The task is to find, among 12 crystals that contain sulfur, a crystal with a minimum direct gap of 0.816 eV, to within 0.070 eV. Each candidate is calculated separately with PBEsol+D3 in SIESTA. Structure relaxation was done separately, with PBE+D3(BJ), before these runs. The following table gives the known mean atomic mass for each candidate.

| candidate | mean atomic mass (u) |
|---|---|
| BiSbS3 (C2/m) | 85.38 |
| SnSeS (P3m1) | 76.58 |
| Al2Tl2Se3S (P3m1) | 91.46 |
| ZnGa2S4 (P-42m) | 47.58 |
| GaIn3S4 (P3m1) | 67.80 |
| ZnGa2S4 (I-42m) | 47.58 |
| Sb2S3 (C2/m) | 67.94 |
| Sn3Se2S4 (P-1) | 71.37 |
| ZnGa2S4 (R-3m) | 47.58 |
| Bi2S3 (C2/m) | 102.83 |
| In2SeS (P-3m1) | 85.17 |
| GaTlS2 (P3m1) | 84.56 |

For crystals that contain sulfur, earlier results link a higher mean atomic mass to a smaller minimum direct gap in most cases. The choice of candidates follows this rule.

We start with BiSbS3 and obtain a minimum direct gap of 0.215 eV. Since the value is below the target, the next choice is GaIn3S4, whose mean atomic mass is lower at 67.80 u. The result is 0.795 eV. This crystal is the one that was looked for, and the search ends.